## Searching crystals that contain indium for a target maximum zone-centre phonon frequency without LO shift

I looked for a crystal among 11 crystals that contain indium with a maximum zone-centre phonon frequency without LO shift of 589.0 cm⁻¹, give or take 20.0 cm⁻¹. Each candidate was calculated in turn with SevenNet-l3i5 in SevenNet.

For each candidate, the bulk modulus from earlier calculations is as follows.

| candidate | bulk modulus (GPa) |
|---|---|
| In2Ni (I4/mcm) | 81.52 |
| MgInHC (P4/mmm) | 69.68 |
| In2SnTe (I-42d) | 30.77 |
| AlInO3 (R3c) | 167.32 |
| YIn2BiO6 (P-3m1) | 130.92 |
| ScInO3 (cubic perovskite) | 120.56 |
| ScInO3 (P3m1) | 120.67 |
| InCdAg2 (Pmm2) | 60.19 |
| YSc3AlInAs6 (Pmm2) | 75.13 |
| La3InO (Pm-3m) | 63.67 |
| In2CO (P3m1) | 94.43 |

Among crystals that contain indium, a higher bulk modulus has mostly gone with a higher maximum zone-centre phonon frequency without LO shift in earlier results, so I let that guide which candidate to try.

I began with ScInO3 (P3m1) and got 555.0 cm⁻¹. To bring the value up I chose YIn2BiO6, with a higher bulk modulus (130.92 GPa). It gives 587.4 cm⁻¹. This is the crystal I was looking for, so the search ends here.